**Data for crystals of space group Fm-3m that contain cadmium: locating a given density**

The aim is to find which of 11 crystals of space group Fm-3m that contain cadmium has a density of 7.9 g/cm³, to within 0.2 g/cm³. The density is calculated with PBE in VASP 6.6.1, one candidate at a time. The table below gives the known mean atomic mass of each candidate.

| candidate | mean atomic mass (u) |
|---|---|
| PrCd3 | 119.5 |
| Li3Cd | 33.3 |
| CsRbCd2F6 | 55.7 |
| Cs2CdFeSi6N6 | 42.9 |
| Cs2CdFeGe6N6 | 59.6 |
| MgCd2TeO6 | 47.3 |
| NaCd3 | 90.1 |
| Cs2CdFeC6N6 | 36.9 |
| YCd3 | 106.5 |
| Sr3Cd | 93.8 |
| Cd3WS6 | 71.3 |

Previous work on crystals of space group Fm-3m that contain cadmium shows that a higher mean atomic mass usually goes with a higher density. Within crystals of space group Fm-3m that contain cadmium, this serves as a guide when choosing which candidate to calculate.

The search starts with Sr3Cd, which gives 3.7 g/cm³.

Since the result falls short of the target, PrCd3 is chosen next for its higher mean atomic mass of 119.5 u. Its value is 8.0 g/cm³.

The crystal sought has therefore been found, after two runs.